Tuning the strain normal to the plane of Si2Ge9Sn (P3m1) by biaxial strain in the (0001) plane

At which biaxial strain in the (0001) plane does Si2Ge9Sn (P3m1) have a strain normal to the plane of -0.474 %, within 0.100 %? This is determined with PBEsol calculations in GPAW. Only the following settings are available for runs: -2.4, -1.2, +1.2 and +2.4 %.

Run 1 is at -1.2 %: 0.565 %.

The current value is too high, and a crystal that is stretched in a plane usually gets thinner across it. The search therefore moves to +1.2 %. The result there is -0.466 %. That meets the target within the tolerance. The search stops here after two runs.